The task is to find the share of Mg replaced by Zn at which the mean nearest-neighbour distance of MgTe (NiAs type) reaches 2.98 Å, within 0.01 Å. Calculations with r2SCAN+SOC in the unnamed plane-wave code answer this. Calculations are available only at 0, 16.7, 50, 83.3 and 100 %.

The first run is at 100 %. It gives 2.87 Å.

The first run used an extreme setting. Its value was too low. Only settings on one side remain. The next run uses 50 %. It gives 2.92 Å.

The direction is right, the step too short. The next setting is 16.7 %. It yields 2.94 Å.

The value moved toward the target but did not reach it. A run further on, at 0 %, gives 2.98 Å.

The target of 2.98 Å is reached within the tolerance. The search ends after four runs.